This search targets a minimum direct gap of 1.75 eV (within 0.01 eV) for WSeS (single layer) by varying the strain along a shortest lattice vector under uniaxial stress. All runs use PBEsol in Quantum ESPRESSO 7.5. Calculations were feasible at -0.75, 0, +0.75 and +1.5 % and at no other setting.

At 0 %, the first calculation yields 1.83 eV.

The value so far exceeds the target. To find the right direction, I make a second run at -0.75 % and find 1.88 eV.

Following a straight line through the last two runs, the target should lie near +1.20 %. The nearest available setting, +1.5 %, gives 1.76 eV.

This matches the target of 1.75 eV within the tolerance, so I stopped the search after three runs.